For Cd5TeSe2S2 (I-4m2), the aim is a density of 5.55 g/cm³, within 0.01 g/cm³. The question is what biaxial strain in the (100) plane gets there, and LDA calculations in SIESTA 5.4.2 answer it. The search is confined to -0.75, 0, +0.75 and +1.5 %, as these are the only settings at which runs can be made.

To begin with, a calculation at 0 % yields 5.59 g/cm³. It is well established that stretching a crystal usually lowers its density. Given that the current value is too high, +0.75 % is the natural next choice, and it yields 5.55 g/cm³. With that, the target of 5.55 g/cm³ is met within the tolerance after two runs.